Finding the biaxial strain in the (100) plane at which Ce2BiO2 (I4/mmm) reaches a target volume per atom

At which biaxial strain in the (100) plane does the volume per atom of Ce2BiO2 (I4/mmm) reach 19.412 Å³, within 0.080 Å³? Calculations with PBEsol in VASP answer this. Calculations can be done at -3, -1.5, 0, +1.5 and +3 % and at no other setting.

At 0 %, the first run gives 20.165 Å³. It is known that stretching a crystal usually gives it more volume. With the current value too high, the search continues at -3 %, which yields 19.403 Å³. With this value the target of 19.412 Å³ is met, and no further run is needed.